### Pressure as a control on the density of Te3O4 (Pmmm)

To determine the pressure that gives Te3O4 (Pmmm) a density of 5.07 g/cm³ (within 0.03 g/cm³), I performed calculations with MACE-MPA-0+D3(BJ) in MACE. The available data are limited to the settings 0, 2, 4 and 6 GPa.

A first calculation at 0 GPa yields 4.85 g/cm³. It is known that pressure raises the density. With the current value too low, this points me towards 4 GPa, where the result is 5.25 g/cm³.

On a linear estimate from the last two runs, the target lies at about 2.2 GPa. The next run was therefore at 2 GPa, which is as close as the settings allow, and it gives 5.07 g/cm³. The result falls within the tolerance, and three runs were enough to reach it.